Task: determine the share of Si replaced by Sb for which the lattice parameter a of TiSi2 (Cmcm) equals 3.550 Å to within 0.006 Å, using PET-OMAD-S calculations in UPET. We may carry out runs at 0, 5, 12.5 and 25 % and at no intermediate or additional settings.

A first calculation at 12.5 % yields 3.590 Å.
Too high, but the direction cannot be judged from one point. A second run at 0 % gives 3.516 Å.
Linearly, the target would lie at about 5.7 %. The closest setting available is 5 %. It gives 3.546 Å.
That lies within the tolerance, and the search is complete after three runs.